Which of 10 chlorine-doped crystals has a change in volume per atom of 0.94 %, within 0.20 %? The change in volume per atom is calculated with PBEsol in the unnamed plane-wave code, one candidate at a time. From earlier calculations, the distance to the site's neighbours is known for each candidate. The values are:

| candidate | crystal structure | defect | mean distance to neighbours (Å) |
|---|---|---|---|
| Pd3Se4 | I4_1/amd | Cl-doped, cell of 28 atoms | 2.57 |
| AlGaCu2S4 | I-42m | Cl-doped, cell of 32 atoms | 2.55 |
| GeSnSeS3 | P1 | Cl-doped, cell of 36 atoms | 2.60 |
| K2TiWO6 | Amm2 | Cl-doped, cell of 30 atoms | 2.53 |
| ZnAg2SiO4 | Pc | Cl-doped, cell of 32 atoms | 2.21 |
| AlAs | zinc blende | Cl-doped, cell of 54 atoms | 2.64 |
| InAgSe2 | R-3m | Cl-doped, cell of 52 atoms | 2.88 |
| Pb2TeSe | R-3m | Cl-doped, cell of 28 atoms | 3.19 |
| ReWO6 | Pmma | Cl-doped, cell of 32 atoms | 2.42 |
| FeSbO4 | Cmmm | Cl-doped, cell of 24 atoms | 2.41 |

Previous results on chlorine-doped crystals indicate that the change in volume per atom is mostly smaller when the distance to the site's neighbours is larger. This trend directs the search. The search starts with Cl-doped AlGaCu2S4, which gives 1.95 %. Above target, so the next candidate is Cl-doped AlAs, with a larger distance to the site's neighbours of 2.64 Å. It gives 0.18 %. Fitting a straight line to the last two points places the target near a distance to the site's neighbours of 2.60 Å. Cl-doped GeSnSeS3, with 2.60 Å, is nearest among those left and yields 1.33 %. After three runs, the search stops without a result. The target was 0.94 %. The results and the search rule place the distance to the site's neighbours of the wanted crystal between 2.60 Å and 2.64 Å, and none of the remaining candidates has a distance to the site's neighbours in this interval. The nearest value came from Cl-doped GeSnSeS3, at 1.33 %.